This search goes through 11 crystals of space group R3m, calculating one bulk modulus at a time with GFN1-xTB in tblite, until one comes within 6.00 GPa of 56.70 GPa.

The table below collects the volume per atom of the candidates, taken from earlier calculations.

| candidate | volume per atom (Å³) |
|---|---|
| B5As2P3 | 12.402 |
| Al4SbAsP2 | 22.184 |
| Al5AsP4 | 21.472 |
| B2PN | 8.973 |
| Al2Ga2SbAs3 | 23.918 |
| Al3GaSbAs3 | 23.174 |
| Si8GeSn | 23.016 |
| Si3Ge7 | 23.613 |
| Si4GeSnN8 | 9.492 |
| AlB4N5 | 6.935 |
| Si3Ge6Sn5 | 26.689 |

We can narrow the search with a trend seen in earlier results for crystals of space group R3m: those with a larger volume per atom mostly have a lower bulk modulus. The first candidate is Si3Ge7, with a bulk modulus of 73.37 GPa. Too high. The next choice is Al2Ga2SbAs3, with a larger volume per atom of 23.918 Å³, and it yields 59.85 GPa. The search ends here, as this crystal matches what we were looking for.